# The maximum gap near the Fermi level of zinc-doped crystals: a screening

This search goes through 8 zinc-doped crystals to find a maximum gap near the Fermi level of 1.965 eV, within 0.060 eV. We calculate the maximum gap near the Fermi level with LDA in GPAW for one crystal at a time.

Earlier calculations provide the following values of the distance to the site's neighbours for the candidates.

| candidate | crystal structure | defect | mean distance to neighbours (Å) |
|---|---|---|---|
| Al2InN3 | Cmc2_1 | Zn-doped, cell of 24 atoms | 2.00 |
| AgAuF4 | I4/mcm | Zn-doped, cell of 24 atoms | 2.16 |
| GaCuSe2 | I-42d | Zn-doped, cell of 32 atoms | 2.40 |
| Ga6SeS5 | – | Zn-doped, sheet, cell of 36 atoms | 2.32 |
| AlBN2 | – | Zn-doped, sheet, cell of 32 atoms | 1.85 |
| Al3BAs4 | R3m | Zn-doped, cell of 32 atoms | 2.37 |
| NaLi3S2 | Fd-3m | Zn-doped, cell of 24 atoms | 2.65 |
| GaP | R3m | Zn-doped, +1.6% biaxial strain in the (111) plane, cell of 32 atoms | 2.35 |

Among zinc-doped crystals, a larger distance to the site's neighbours mostly goes with a smaller maximum gap near the Fermi level, as earlier results show. The search uses this to choose its candidates.

Starting with Zn-doped GaCuSe2, we find a maximum gap near the Fermi level of 0.247 eV.

Since the value is too low, we choose Zn-doped Al2InN3, with a smaller distance to the site's neighbours of 2.00 Å. The calculation gives 1.959 eV.

With this result, the search has found the crystal it needs.